The aim was to find the biaxial strain in the (001) plane at which the band gap of PbS (rock salt) reached 0.76 eV, within 0.01 eV. This was determined by calculations with G0W0@PBE in VASP. The crystal structures had been relaxed beforehand with PBE. At no setting other than -1.5, -0.75, 0, +0.75 and +1.5 % was a run possible.

The first run, at 0 %, gave 0.81 eV. The result was too high, and by itself it could not show the direction to take. A run at +0.75 % followed and gave 0.85 eV. A linear estimate from the last two runs gave about −0.94 %, and the calculation was therefore made at −0.75 %, the nearest setting, yielding 0.76 eV. The target of 0.76 eV was thereby met within the tolerance, and the search ended after three runs.